There are 10 crystals of space group P2_1/c to choose from, and the aim is a formation energy of -0.543 eV/atom, within 0.080 eV/atom. Each candidate's formation energy is computed separately at the PBEsol level in Quantum ESPRESSO.

Previous calculations provide the volume per atom for all of the candidates. These values are given below.

```
candidate  volume per atom (Å³)
HfWO4                    11.805
TiNbO4                   11.071
YNbO4                    12.968
CaMgO4                   11.051
NaAuCl4                  25.324
CsInTe3                  40.183
Sr2TaBiO6                14.646
KAuCl4                   27.806
RbAuCl4                  29.978
K2SnCl6                  28.059
```

Among crystals of space group P2_1/c, a larger volume per atom has generally gone together with a higher formation energy in earlier results. The search makes use of this.

Starting with RbAuCl4, one obtains a formation energy of -0.989 eV/atom.

As the result falls short of the target, the next candidate should have a larger volume per atom. CsInTe3, with 40.183 Å³, yields -0.527 eV/atom.

This is the crystal that was sought, and the search ends after two runs.